Aim: find the pressure at which Al2SbP (P3m1) has a lattice parameter c of 6.7036 Å, within 0.0030 Å, using PBEsol in GPAW 26.7.0. Settings are limited to 0, 0.5, 1 and 2 GPa.

Starting at 0 GPa gives 6.7648 Å.
The value so far is too high. Since pressure usually shortens the lattice parameters, the next run uses 0.5 GPa, which gives 6.7493 Å.
A straight line through the two latest runs hits the target at about 1.97 GPa. At 2 GPa, the nearest available setting, the result is 6.7053 Å.
With this result inside the tolerance, the search is complete.